PBE calculations in Elk are used to find the biaxial strain in the (001) plane at which Al (fcc) has a c-axis Drude plasma energy of 12.30 eV, to within 0.02 eV. All geometries come from a prior relaxation with PBEsol. The available settings are -1.5, -0.75, +0.75 and +1.5 %, and no runs can be made at other values.

The first run, at −0.75 %, gives 12.50 eV.

Too high. One run does not show which way to go, so a second run is made at +0.75 %: 12.37 eV.

On a straight line through the last two runs, the target falls at about +1.56 %. The run at +1.5 %, closest to that, gives 12.29 eV.

That is near enough to 12.30 eV, so the search ends after three runs.

Each run from the text above is listed below in the sequence in which it was done.

```json
[
  {"strain (%)": -0.75, "c-axis Drude plasma energy (eV)": 12.50},
  {"strain (%)": 0.75, "c-axis Drude plasma energy (eV)": 12.37},
  {"strain (%)": 1.5, "c-axis Drude plasma energy (eV)": 12.29}
]
```